### Finding the biaxial strain in the (0001) plane that gives ZnSiN2 (R3m) a desired minimum direct gap

At which biaxial strain in the (0001) plane does the minimum direct gap of ZnSiN2 (R3m) come to 0.678 eV, within 0.010 eV? We settle this by calculations with PBE+D3(BJ) in Quantum ESPRESSO 7.5. Calculations are available only at the following settings: -0.8, 0, +0.8 and +1.6 %.

A first calculation at 0 % yields 0.746 eV. The value is above the target, but a single run does not show the direction, so we try +0.8 % next and obtain 0.676 eV. With that, the target is met within the tolerance, and the search ends.